Among 11 crystals that contain oxygen, the aim was to find one with an effective electron mass of 1.0 mₑ within 0.1 mₑ. The effective electron mass was calculated for one candidate at a time with MS2 in VASP. Structural relaxation had been carried out beforehand with PBE, and those structures were used without change. The table below gives the minimum direct gap for each candidate, as obtained in previous calculations.

| candidate | structure | minimum direct gap (eV) |
|---|---|---|
| La2LuYO6 | Pm | 4.3 |
| Mg5HgO6 | P2/m | 1.6 |
| GeCO4 | F-43m | 3.2 |
| GeSnO4 | Pmn2_1 | 1.0 |
| ZrGeO4 | Cmmm | 1.6 |
| ZrHf3O8 | P-4m2 | 4.6 |
| LuTaPb2O6 | R3 | 1.8 |
| TiGeO4 | Pmn2_1 | 1.9 |
| La2LuAlO6 | P4/mmm | 2.4 |
| LaAl2BiO6 | I-42m | 2.7 |
| Li2TaNbO6 | R-3 | 3.1 |

The choice was guided by earlier results for crystals that contain oxygen, in which a larger minimum direct gap mostly went with a larger effective electron mass.

A first calculation for GeCO4 yielded an effective electron mass of 0.5 mₑ. The next candidate, ZrHf3O8, was chosen for its larger minimum direct gap of 4.6 eV, because the previous value was too low. It gave 1.0 mₑ. This matched the target of 1.0 mₑ within the tolerance, so this crystal was the one being looked for.